Calculations with r2SCAN, done in VASP, are used to find the biaxial strain in the (100) plane at which the strain normal to the plane of MgZn7O8 (Cm) comes to −1.926 %, within a tolerance of 0.200 %. For reference, the available settings are -1.6, -0.8, +0.8 and +1.6 %, and no others.

A first run is made at −1.6 %. The result is 1.903 %. The current value is too high. From physics, a crystal that is stretched in a plane usually gets thinner across it, so the search steps to +0.8 %. This gives −0.957 %.

A linear estimate from the last two runs puts the target near +1.61 %. The closest setting that can be used is +1.6 %, and it gives −1.909 %. With −1.909 % at +1.6 %, the target is met.